# Finding a crystal with a set electronic permittivity among crystals of four elements

Among 11 crystals of four elements, the aim was an electronic permittivity of 5.730 to within 0.200. Each candidate was calculated in turn with r2SCAN in the unnamed code.

Values of band gap for all candidates were already available from earlier calculations:

| candidate | structure | band gap (eV) |
|---|---|---|
| MgHfIn2O6 | P-3m1 | 1.936 |
| BaCaSn2O6 | Amm2 | 1.962 |
| Zn2BeSe2S | P3m1 | 2.534 |
| CsRb3Pb4Br12 | Pm | 3.230 |
| TaCuAg2Te4 | P-42m | 1.355 |
| AlGa2AsN2 | C222_1 | 1.336 |
| Mg4SiSnO8 | F-43m | 3.956 |
| Li2MgZrO4 | I-4m2 | 3.681 |
| ZrAsPS6 | Pm | 1.625 |
| K4IBr2Cl | I4/mmm | 4.594 |
| MgGa2Te2Se2 | C2 | 1.991 |

In earlier results for crystals of four elements, the electronic permittivity was mostly lower when the band gap was larger. The candidates were chosen with this in mind.

1. The electronic permittivity of Li2MgZrO4, the first candidate, was 3.716.
2. To bring the value up, we picked Zn2BeSe2S, with a smaller band gap of 2.534 eV, and obtained 5.832.

That matched the target of 5.730, so the search stopped after two runs.